At what biaxial strain in the (11-20) plane does the mean nearest-neighbour distance of ZnTe (P6_422) reach 2.64 Å, within 0.01 Å? Calculations with PBEsol in GPAW are used to answer this. The settings open to calculation are restricted to -3.6, -2.4, -1.2 and 0 %.

The search begins at 0 %, which gives 2.66 Å. The value so far is too high. Since stretching a crystal usually moves its atoms apart, the next setting is -2.4 %, which gives 2.62 Å. A linear estimate from the last two results places the target near -1.2 %. The closest setting that can be used is -1.2 %, which yields 2.64 Å. The result meets the target within the tolerance, and the search stops here, after three runs.